# Tuning the lattice parameter c of CsO (Immm) by share of Cs replaced by Rb

The task is to find the share of Cs replaced by Rb at which CsO (Immm) has a lattice parameter c of 7.13 Å, within 0.02 Å. The runs use PBEsol in VASP 6.6.1. The calculations can be done at 0, 25, 50, 75 and 100 % and at no other setting.

Start at 0 %. Result: 7.45 Å.

The first run used a setting at one end of the range. Its result was too high. Only settings on one side remain. The next run uses 50 % and gives 7.23 Å.

By a linear estimate the target lies near 73 %. The nearest setting available is 75 %. Result: 7.13 Å.

The result is close enough to the target 7.13 Å. No further run is needed.